This section looks for a crystal among 11 crystals of two elements whose density is 8.542 g/cm³, give or take 0.200 g/cm³. Candidates are calculated one by one with PBEsol in VASP 6.6.1.

Each candidate's mean atomic mass is known in advance, as the following table shows.

| candidate | structure | mean atomic mass (u) |
|---|---|---|
| VP2 | P6/mmm | 37.6 |
| AuO | P2_1/c | 106.5 |
| MoGe2 | Pnma | 80.4 |
| BiS3 | R3m | 76.3 |
| LaAl4 | I4/mmm | 49.4 |
| RbAu | CsCl type | 141.2 |
| Ge7Sn | Cm | 78.4 |
| Ni3Ag | Cmmm | 71.0 |
| Fe4Co | Fmmm | 56.5 |
| RhMo2 | fluorite | 98.3 |
| ZnF2 | P6_222 | 34.5 |

Among crystals of two elements, earlier results indicate that the mean atomic mass and the density tend to rise together. This is used to guide the choice.

1. Our first calculation, for Ge7Sn, yields 5.378 g/cm³.
2. With the result below the target, we try AuO, whose mean atomic mass of 106.5 u is higher. Its result is 12.198 g/cm³.
3. The last two results, joined by a straight line, suggest a mean atomic mass of about 91.4 u. The closest remaining match is RhMo2, with 98.3 u, giving 9.444 g/cm³.
4. Since the result is above the target, the next candidate should have a lower mean atomic mass. We pick MoGe2 (80.4 u), which gives 8.621 g/cm³.

That settles it: this is the crystal the search set out to find.